## Finding the pressure that gives BN (Fmm2) a target effective electron mass

Target: an effective electron mass of 0.89 mₑ ± 0.01 mₑ for BN (Fmm2). The setting varied is pressure, and each run is a GFN1-xTB calculation in tblite. The available settings are limited to 0, 1, 2 and 4 GPa.

At 0 GPa, the starting point, the result is 0.95 mₑ. The first run used a setting at one end of the available range, and its value was too high. Only settings on one side therefore remain, and the next is 1 GPa, which gives 0.91 mₑ.

The direction was correct but the step too short. A run at 2 GPa returns 0.89 mₑ. The result falls within the tolerance, which completes the search.